# Which share of W replaced by Mn gives Ni3W4 (Fmm2) the wanted density of states near the Fermi level

At which share of W replaced by Mn does the density of states near the Fermi level of Ni3W4 (Fmm2) reach 0.86 states/eV per atom, within 0.01 states/eV per atom? This is answered with PBE calculations in the unnamed code. Calculations can be carried out only at the following settings: 0, 6.25, 12.5 and 25 %.

Starting at 0 %, the result is 0.83 states/eV per atom. With the first run at the end of the available range and its result too low, all remaining candidates lie on one side. 6.25 % is tried next and gives 0.86 states/eV per atom. Here the result falls within the tolerance, which concludes the search.